### Adjustment of pressure to reach the required Debye temperature of VB2 (P6/mmm)

Calculations with PBEsol in Quantum ESPRESSO were run to find the pressure that brought the Debye temperature of VB2 (P6/mmm) to 1227.2 K within 3.0 K. Runs were possible only at 0, 5, 10 and 15 GPa.

At 0 GPa, the initial run yielded 1161.7 K. The initial setting was at one end of the range, and the result was too low. All remaining candidates lay on one side of it. The next run used 5 GPa and gave 1185.0 K.

A straight line through the last two runs reached the target at about 14.1 GPa. The nearest available setting was 15 GPa, which gave 1228.0 K. The tolerance was met, and the search ended here.